At which biaxial strain in the (001) plane does WMo3O12 (Pm) attain a band gap of 1.66 eV, within 0.02 eV? rev-vdW-DF2 calculations in VASP address this. Runs are available at -1, 0, +1 and +2 % and at no intermediate values.

We start at 0 % and obtain 1.34 eV.
Below target after one run, the search continues at +1 %, with a result of 1.50 eV.
The linear estimate from the last two runs is about +2.0 %. At +2 %, nearest to it, the result is 1.65 eV.
Since this matches the target of 1.66 eV within the tolerance, no further runs are needed.